In this example, runs with PBE in the unnamed plane-wave code are made at different settings of share of In replaced by Sc until the lattice parameter c of In2O3 (R-3c) lies within 0.020 Å of 14.494 Å. Calculations are available only at the following settings: 0, 25, 50, 75 and 100 %.

We begin at 100 %, which yields 14.327 Å. Since the first run sat at the end of the available range and fell short of the target, the remaining candidates all lie on one side. 50 % is taken next and yields 14.618 Å. The last two results, joined by a straight line, meet the target at about 71 %. At 75 %, the available setting closest to this, the result is 14.484 Å. This agrees with the target of 14.494 Å to within the tolerance, which ends the search after three runs.